Using LDA in GPAW, we calculate the density of states near the Fermi level of 16 crystals of space group P6/mmm one by one until one comes within 0.04 states/eV per atom of 0.79 states/eV per atom. Known mean atomic mass of the candidates:

| candidate | mean atomic mass (u) |
|---|---|
| TiNbB4 | 30.7 |
| CrB2 | 24.5 |
| VB2 | 24.2 |
| YGa2 | 76.1 |
| NiAu | 127.8 |
| WB2 | 68.5 |
| TaB2 | 67.5 |
| ZrNbB4 | 37.9 |
| Zn | 65.4 |
| CaCu5 | 59.6 |
| Mo | 96.0 |
| SrCu5 | 67.6 |
| HfNbB4 | 52.4 |
| CaPd5 | 95.4 |
| HfB2 | 66.7 |
| MgTiB4 | 19.2 |

For crystals of space group P6/mmm, earlier results suggest that the mean atomic mass and the density of states near the Fermi level tend to rise together: a higher mean atomic mass mostly means a higher density of states near the Fermi level. That guides which candidate to try.

First up is ZrNbB4, with a density of states near the Fermi level of 0.22 states/eV per atom.

That is too low. The next candidate, CaPd5, has a higher mean atomic mass (95.4 u) and gives 0.82 states/eV per atom.

This is close enough to the target of 0.79 states/eV per atom, so the search ends with this crystal after two runs.